### Share of Ca replaced by Zn as a handle on the transverse speed of sound of CaO (rock salt)

I looked for the share of Ca replaced by Zn that brings the transverse speed of sound of CaO (rock salt) to 4.67 km/s, within 0.08 km/s, using PET-OMAD-S in UPET 0.3.1. Keep in mind that runs are only possible at 0, 25, 75 and 100 %, so the answer has to be one of those settings.

The first setting tried is 75 %, which gives 3.78 km/s.

That's too low, and from one run there's no telling which way to go, so the second run is at 25 %. It gives 4.30 km/s.

Still not there, though the change went the right way. The next run, at 0 %, gives 4.71 km/s.

That's within the tolerance, so the search is done.

Interpolated between the runs, the setting for exactly 4.67 km/s is about 2.4 %.

Here are all the runs described above, in the order I ran them:

| share replaced (%) | transverse speed of sound (km/s) |
|---|---|
| 75 | 3.78 |
| 25 | 4.30 |
| 0 | 4.71 |